Matching a target formation energy within a set of crystals that contain molybdenum

Using LDA in VASP 6.6.1, we went through 11 crystals that contain molybdenum one candidate at a time, looking for one with a formation energy of -0.9210 eV/atom, within 0.0500 eV/atom. The following table collects the mean nearest-neighbour distance for each candidate, as obtained in earlier calculations.

| candidate | structure | mean nearest-neighbour distance (Å) |
|---|---|---|
| TiNbMo2 | F-43m | 2.72 |
| Nb2PtIrMo4 | Pm | 2.54 |
| ZrTiMo2Si4 | Pmm2 | 2.56 |
| VMoTe2S2 | P-6m2 | 2.52 |
| W3MoTe5Se3 | Pm | 2.61 |
| Al4CuMo | I4/mmm | 2.56 |
| WMoO5 | I4mm | 1.86 |
| NbMo3C2N2 | Pm | 2.16 |
| NbMo3 | P2/m | 2.71 |
| HfMo3N4 | P-6m2 | 2.13 |
| MoTe3O12 | Cmmm | 1.88 |

Earlier work on crystals that contain molybdenum shows that their mean nearest-neighbour distance and formation energy mostly rise together: a larger mean nearest-neighbour distance tends to mean a higher formation energy. This informs our choice. Calculating MoTe3O12 first, we find a formation energy of -1.3561 eV/atom. This is too low, so we turn to a crystal with a larger mean nearest-neighbour distance: HfMo3N4, whose mean nearest-neighbour distance is 2.13 Å. It gives -0.9465 eV/atom. That result lies within the tolerance, which makes this crystal the one sought. The search took two runs in total.